Share of Cl replaced by Br as a means to set the formation energy of Cs2CdPbCl6 (P4/mmm)

The aim here is to find the share of Cl replaced by Br that gives Cs2CdPbCl6 (P4/mmm) a formation energy of −1.5798 eV/atom, within 0.0100 eV/atom. All runs use PET-OMat-S, in UPET 0.3.1. Values can be obtained at 0, 33.3, 50, 83.3 and 100 %, but not in between.

At 50 %, the first run gives −1.5269 eV/atom. This lies above the target. To find the direction, a second run is made at 33.3 %. The result is −1.5822 eV/atom. With this, the target is reached. Two runs were needed in total.